### A search among crystals of 5 elements for a chosen band gap

Using HSE06 in VASP, we calculate the band gap of 12 crystals of 5 elements one by one until a value of 0.518 eV, within 0.100 eV, is found. The atomic positions and cell shapes had already been relaxed with r2SCAN before the present calculations.

The table below gives the mean atomic mass of each candidate, which is known beforehand.

```
candidate,structure,mean atomic mass (u)
Sc3Al3GaBN8,Pm,25.53
Ba4Y2ScGaSe10,Cm,90.64
Mg2GeSnAsP3,P1,50.97
Al3Ga2In5Sb6As4,Pm,91.24
TiZnCu2Se2S2,Ama2,57.80
Al2GaIn2Sb3As2,Pm,86.85
Cu2HgPbSeS3,P1,88.75
In2CuAuTe2Se2,C2,112.91
Mg2CdHgSeS3,Amm2,67.10
Al4Cu4Te3SeS4,P1,59.51
La2HSeSF,P3m1,68.14
YTaSiGeO8,I-4m2,41.55
```

Earlier results for crystals of 5 elements show that those with a higher mean atomic mass mostly have a smaller band gap. We use this to guide the choice among the candidates.

We begin with In2CuAuTe2Se2, whose band gap comes out at 0.292 eV. The result lies below the target, and we therefore turn to a crystal with a lower mean atomic mass: Al3Ga2In5Sb6As4, whose mean atomic mass is 91.24 u. It gives 0.507 eV. Since the result falls within the tolerance, the search ends with this crystal.